### Crystals that contain zirconium: screening for a target mean nearest-neighbour distance

Which of 10 crystals that contain zirconium has a mean nearest-neighbour distance of 2.8587 Å, within 0.0200 Å? We calculate the mean nearest-neighbour distance one candidate at a time with r2SCAN in the unnamed plane-wave code. Below, we list the mean atomic mass of each candidate, available before the search.

```
candidate	structure	mean atomic mass (u)
Zr2HfO6	P-3m1	50.8
Zr2S	P6_3/mmc	71.5
ZrTi2NbSi6Ge2	C222	49.5
ScZrTaO6	P4_2nm	45.9
BaZrS3	Pnma	64.9
ZrVC2	P4/mmm	41.5
ZrNb3CN3	Amm2	53.0
Zr3TiO8	P4/mmm	37.5
BaZrSe3	cubic perovskite	93.1
ZrNbSi2	R-3m	60.1
```

For crystals that contain zirconium, earlier results show that the mean nearest-neighbour distance mostly rises with the mean atomic mass, with a higher mean atomic mass giving a larger mean nearest-neighbour distance. This steers the search. For ZrTi2NbSi6Ge2, the first candidate, we get 2.5871 Å. We are below the target and move to a higher mean atomic mass: BaZrS3, at 64.9 u, yields 2.6586 Å. Too low. We therefore turn to Zr2S, whose mean atomic mass is higher at 71.5 u, and obtain 2.6524 Å. The result for Zr2S moves away from the target, against the rule of thumb, so mean atomic mass does not decide everything. We continue the search. To bring the value up, we take BaZrSe3, a crystal with a higher mean atomic mass of 93.1 u. The result is 2.8476 Å. This crystal is the one the search looks for, so it ends here.